# Determination of the strain along [001] under uniaxial stress at which ScCuTeS (Pmm2) attains a prescribed density

The strain along [001] under uniaxial stress at which the density of ScCuTeS (Pmm2) attains 5.105 g/cm³, to within 0.004 g/cm³, is to be determined. For this purpose, calculations are carried out with PET-OMat-S using UPET. The settings open to calculation are restricted to -3, -2, -1 and 0 %.

A first calculation is made at 0 %, giving 5.018 g/cm³.

The value obtained so far is too low. Since stretching a crystal usually lowers its density, the next run is made at -2 %, which gives 5.079 g/cm³.

A straight line through the last two runs reaches the target at about -2.9 %. The nearest available setting is -3 %, which gives 5.104 g/cm³.

Since this falls within the tolerance, the search is complete, three runs having been made.